## AlGaB2N4 (Amm2): reaching a target density by varying the strain along [100] under uniaxial stress

The aim is a density of 4.36 g/cm³ for AlGaB2N4 (Amm2), within 0.01 g/cm³, by changing the strain along [100] under uniaxial stress. Each setting was calculated with SevenNet-l3i5+D3(BJ), using SevenNet. Keep in mind that we can only run the calculations at -1, 0, +1 and +2 %, so the answer has to be one of those settings.

I started at 0 %, which gives 4.39 g/cm³.

The current result is too high, and stretching a crystal usually lowers its density. Putting those two together, the next setting to try was +2 %. It gave 4.33 g/cm³.

A linear estimate from the last two runs suggests +1.0 %. I ran the nearest available setting, +1 %, and got 4.36 g/cm³.

That is within the tolerance, so the search stops here.